Which of 9 indium-doped crystals has a substitution energy of 4.26 eV, within 0.10 eV? We calculate the substitution energy with PBEsol in VASP 6.6.1, one candidate at a time.

Earlier calculations provide the change in volume per atom of all candidates, listed here.

| candidate | crystal structure | defect | change in volume (%) |
|---|---|---|---|
| Cd2GeSnO6 | R3 | In-doped, cell of 40 atoms | 3.9 |
| Zn3CdTe2Se2 | Pm | In-doped, cell of 32 atoms | 2.3 |
| TiCd2SnO6 | R3 | In-doped, cell of 40 atoms | 0.2 |
| Hf3Sn3N8 | R-3m | In-doped, cell of 28 atoms | 0.5 |
| Mg3Se2S | Imm2 | In-doped, cell of 30 atoms | 1.9 |
| Ge3TeSeS | P3m1 | In-doped, cell of 24 atoms | 0.8 |
| GaAlN2 | Cm | In-doped, cell of 36 atoms | 2.3 |
| ZnBeSi2As4 | I-4 | In-doped, cell of 32 atoms | 1.4 |
| SiC | wurtzite | In-doped, cell of 36 atoms | 2.7 |

The choice is guided by earlier results for indium-doped crystals, in which a larger change in volume per atom mostly goes with a higher substitution energy.

1. The first candidate is In-doped Hf3Sn3N8, and its substitution energy comes out as 1.27 eV.
2. Because the last result is too low, the next choice is In-doped SiC, a crystal with a larger change in volume per atom (2.7 %). It gives 4.29 eV.

This crystal therefore meets the target of 4.26 eV, and the search is complete.